Among 10 crystals of space group Pmmm that contain platinum, which one reaches a net spin moment per atom of 1.09 μB within 0.03 μB? The net spin moment per atom is calculated for a single candidate at a time, using WC in FLEUR. The geometries were not relaxed in this step, but earlier with PBEsol.

The following table summarises what earlier calculations tell us about the density of states near the Fermi level of each candidate.

| candidate | DOS within 0.2 eV of the Fermi level (states/eV per atom) |
|---|---|
| Mn2Ni5Pt | 1.1 |
| CoNi2Pt | 1.2 |
| Fe2NiPt | 0.6 |
| Co2PdPt | 1.1 |
| CoNiCuPt | 1.3 |
| CoNiPtRu | 1.6 |
| AlCoNiPt | 1.0 |
| MnFeCoPt | 1.5 |
| MnNi2Pt | 1.4 |
| Fe3Ni4Pt | 0.9 |

Earlier results for crystals of space group Pmmm that contain platinum show that those with a higher density of states near the Fermi level mostly have a smaller net spin moment per atom, and we use this to guide the choice. The first candidate is Fe3Ni4Pt, and its net spin moment per atom comes out as 1.36 μB. To bring the result down, we choose Mn2Ni5Pt, whose density of states near the Fermi level is higher at 1.1 states/eV per atom. The calculation gives 1.10 μB. At 1.10 μB, the value for Mn2Ni5Pt meets the target of 1.09 μB, and we stop after two runs.